**Adjusting biaxial strain in the (100) plane to reach a target mean nearest-neighbour distance in TiGa3 (I4/mmm)**

The aim is to find the biaxial strain in the (100) plane at which the mean nearest-neighbour distance of TiGa3 (I4/mmm) reaches 2.6953 Å, within 0.0004 Å, using PET-OMat-S calculations in UPET. The available settings are -0.8, 0, +0.8 and +1.6 %, and runs at settings in between are not possible.

The search begins at 0 %, which gives 2.6927 Å.

The value so far is too low. Because stretching a crystal usually moves its atoms apart, the next run uses +0.8 %, which gives 2.6953 Å. That is close enough to 2.6953 Å, and the search stops after two runs.